At what strain along [100] under uniaxial stress does the density of CoNiSi2 (P2_1) come to 6.685 g/cm³, within 0.004 g/cm³? Calculations with PET-OMAD-S in UPET answer this. The available settings are limited to -3.6, -2.4, -1.2 and 0 %.

At -1.2 %, the first calculation yields 6.714 g/cm³. Our current value is too high, and stretching a crystal usually lowers its density. The search therefore moves to 0 %, which gives 6.686 g/cm³. The result is close enough to the target, so we are done after two runs.